**Reaching a wanted transverse strain in ZnCdO2 (P3m1) by adjusting the strain along [1-100] under uniaxial stress**

The question for ZnCdO2 (P3m1) is this: at which strain along [1-100] under uniaxial stress does its transverse strain come to 0.38 %, within 0.04 %? Calculations with PBEsol+D3 in SIESTA will tell us. The calculations, however, can be carried out only at -1, -0.5, +0.5 and +1 %, so any answer has to come from among these settings.

Our first run is made at +1 % and returns -0.37 %. So far the result is too low. Physics tells us that a crystal that is stretched in one direction usually shrinks across it, and following that hint we move to +0.5 %, where the value comes out at -0.19 %. The straight line through the two most recent runs crosses the target at about -1.08 %. Taking the closest available setting, -1 %, we find 0.39 %. Since this is within the tolerance of the target, the search ends at this point.

For reference, the runs discussed above are gathered in the following table in the order in which they were made.

```
strain (%)  transverse strain (%)
1                           -0.37
0.5                         -0.19
-1                           0.39
```